We now ask at which biaxial strain in the (100) plane the electronic permittivity of Y2ScInN4 (C2/m) reaches 9.37, to within 0.01, and we answer this with calculations using PBE in VASP 6.6.1. The only settings at which we can run the calculation are -1, 0, +1 and +2 %.

The first run, at 0 %, gives 9.41. This is too high, and a single run does not tell us which way to move, so we make a second run at +2 %. It gives 9.58. The direction was wrong, so we move to the other side, to −1 %, and find 9.38. Since this is within the tolerance of the target, the search ends at this point.